**Determination of the pressure that yields a prescribed volume per atom in AuC6 (P6/mmm)**

Calculations with PET-OMAD-S in UPET are used to find the pressure for which AuC6 (P6/mmm) attains a volume per atom of 10.488 Å³, to within 0.100 Å³. The settings considered here are restricted to 0, 3, 6, 9 and 12 GPa.

A first calculation at 9 GPa gives 10.075 Å³.

It is known that pressure lowers the volume per atom. With the current value too low, the calculation was therefore repeated at 6 GPa, which yielded 10.552 Å³.

This lies within the tolerance, and the search was concluded after two runs.